The task is to find the strain along [001] under uniaxial stress at which MnAlGe (P4/nmm) has a density of 5.78 g/cm³, to within 0.01 g/cm³. The calculations use PET-OMat-S in UPET. We can only run the calculation at the following settings: -3, -2, -1 and 0 %.

The starting run at 0 % comes out at 5.76 g/cm³. At this point the value is too low. Recall that stretching a crystal usually lowers its density. Following this, we move to -2 %, which gives 5.82 g/cm³. From the last two runs, a straight line suggests -0.7 %. We take the nearest available setting, -1 %, and obtain 5.79 g/cm³. That is within the tolerance, and the search ends here.